Goal: a density of 11.53 g/cm³ for HfAlWC (P-6m2), within 0.02 g/cm³, by varying the pressure. All runs use PET-OMat-S in UPET. Runs are possible only at 0, 2, 4 and 8 GPa.

The first run, at 0 GPa, gives 11.27 g/cm³. The current value is too low. Since pressure raises the density, the next run uses 2 GPa, which gives 11.40 g/cm³. The linear estimate from the last two runs is about 4.0 GPa. The next run uses the nearest available setting, 4 GPa, and gives 11.52 g/cm³. The tolerance is met, which completes the search after three runs.

All runs from the steps above are collected here in the order of execution.

| pressure (GPa) | density (g/cm³) |
|---|---|
| 0 | 11.27 |
| 2 | 11.40 |
| 4 | 11.52 |